For ZrHf2S6 (single layer), the minimum direct gap should be 0.917 eV, within 0.020 eV. Which biaxial strain in its plane gives this? PBEsol calculations in VASP are used to find out. We can run the calculation at -2, -1, 0, +1 and +2 % only.

We begin at +1 % and get 1.250 eV. This is too high. One run does not show which way to go. So a second run is made at 0 %. It gives 1.149 eV. Draw a straight line through the last two results. It meets the target near -2.3 %. So the next run is at -2 %, which gives 0.923 eV. The result is close enough to 0.917 eV. The search ends after three runs.